# A crystal with a set band gap, chosen from crystals that contain yttrium

Among 9 crystals that contain yttrium, the aim is to find a crystal with a band gap of 1.337 eV, within 0.100 eV. The calculations use r2SCAN in the unnamed code and treat one candidate at a time. Earlier calculations provide the formation energy for every candidate, as listed in the table.

```
candidate	formation energy (eV/atom)
YCr2B6 (Immm)	-0.551
YScAg2S4 (Cmm2)	-1.497
YPt2Ge2 (P4/nmm)	-0.942
YAl2BiO6 (I-42m)	-2.909
YSc2Ga2N5 (R3m)	-1.258
LaY2Cu3O6 (C2/m)	-2.558
YBi3Se2O4 (Amm2)	-1.631
YIn2Cu3O6 (C2/m)	-1.731
Y3MgN (Pm-3m)	-0.850
```

Since earlier results for crystals that contain yttrium show that those with a higher formation energy mostly have a smaller band gap, the formation energy of each candidate offered a guide to where its band gap would lie.

For the first candidate, YCr2B6, the calculated band gap is 0.000 eV. The result lies below the target. The next candidate therefore has a lower formation energy: YScAg2S4, at −1.497 eV/atom, which gives 1.266 eV. This matches the target of 1.337 eV, so the search stops with this crystal.